The question is at which share of Se replaced by Te the lattice parameter a of Pt2Se3S (P3m1) reaches 3.8776 Å, within 0.0100 Å. It is answered by PBE+D3(BJ) calculations in GPAW. The runs are restricted to 0, 33.3, 66.7 and 100 %.

A first run at 0 % gives 3.7243 Å. Too low a value was returned by the first run, made at an extreme setting. This left settings on a single side, of which 66.7 % was taken next. It gave 3.8794 Å. The target of 3.8776 Å is reached within the tolerance. No further settings were tried.